### Screening crystals of space group C2/m for a target mean nearest-neighbour distance

This memo tracks a search over 10 crystals of space group C2/m. Target mean nearest-neighbour distance: 1.7795 Å, within 0.0200 Å. Runs use vdW-DF in SIESTA 5.4.2, one crystal at a time.

The search starts from the known mean atomic mass of each crystal, listed here.

\begin{tabular}{lr}
\hline
candidate & mean atomic mass (u) \\
\hline
Li2VMn3O8 & 26 \\
Li2NbMn3O8 & 29 \\
Cu2P2O7 & 27 \\
MgV2O6 & 25 \\
V2Mn2O7 & 29 \\
Al2O3 & 20 \\
Mg6ZnCdO8 & 28 \\
Li2Mn3SbO8 & 31 \\
CaHfAu8Sb4 & 163 \\
Li2TaMn3O8 & 35 \\
\hline
\end{tabular}

The choice follows a trend seen in earlier results. For crystals of space group C2/m, those with a higher mean atomic mass mostly have a larger mean nearest-neighbour distance. We start with Li2Mn3SbO8. Result: 1.9670 Å. Too high. Next is a crystal with a lower mean atomic mass: MgV2O6, at 25 u. It gives 1.7671 Å. This is the crystal that was looked for. The search ends after two runs.